At which biaxial strain in the (100) plane does the density of W2SeS3 (Cm) come to 8.53 g/cm³, within 0.02 g/cm³? Calculations with SevenNet-0+D3(BJ), run in SevenNet 0.13.0, are used to settle this. The available settings are -1.2, 0, +1.2 and +2.4 %, and runs at any other setting are not possible.

At 0 %, the starting point, the result is 8.37 g/cm³.

The value obtained so far is too low. Because stretching a crystal usually lowers its density, the search moves to -1.2 %, which gives 8.53 g/cm³.

The value is close enough to the target, and the workflow ends the search at this point.